Which biaxial strain in the (0001) plane gives VSbS4 (P3m1) a maximum atomic spin moment of 1.07 μB, within 0.01 μB, is determined here by calculations with PBE+D3(BJ) in GPAW 26.7.0. Runs could be performed at -3, -2, -1 and 0 % and at no other settings.

At 0 %, the first run yields 1.13 μB. With the first run placed at the extreme end of the range and its result too high, the search could only move in one direction. -2 % was therefore tried next, giving 1.07 μB. The result falls within the tolerance, which concluded the search.